### Finding the uniaxial strain along z that gives ZnGeP2 (chalcopyrite) a target volume per atom

At which uniaxial strain along z does the volume per atom of ZnGeP2 (chalcopyrite) come to 20.97 Å³, within 0.03 Å³? To answer this, PBE calculations are run in the unnamed plane-wave code at several settings. Calculations are possible at 0, +0.75, +1.5, +2.25 and +3 %. Settings in between these values are not covered.

A first run is made at 0 %. It gives 20.50 Å³. Because stretching a crystal usually gives it more volume, and the value so far is too low, the workflow moves to +1.5 %. This run gives 20.81 Å³. The last two results define a straight line that reaches the target at about +2.27 %. Since the closest setting available is +2.25 %, the next run uses it and gives 20.96 Å³. This meets the target: at +2.25 %, the result is 20.96 Å³. In total, three runs were needed.